In this part we want to find the share of Na replaced by Li at which the mean nearest-neighbour distance of NaI (rock salt) reaches 2.984 Å, within 0.020 Å. To answer this we ran calculations with PET-OMAD-S in UPET. Our choice was restricted to the settings we could actually run, which were 0, 25, 75 and 100 %.

At 0 %, the result is 3.204 Å. The value from the first run, at the extreme setting, was too high. With only one direction left to go, we moved on to 75 %. This run gave 3.025 Å. The linear estimate from the last two runs is about 92 %. We used 100 %, the nearest available setting, which gives 2.949 Å. The target of 2.984 Å lies between the results for 75 % and 100 %, which are neighbouring settings, but neither result is within the tolerance. The closest one is 100 % with 2.949 Å. A straight line between the two results would reach the target at about 88 %.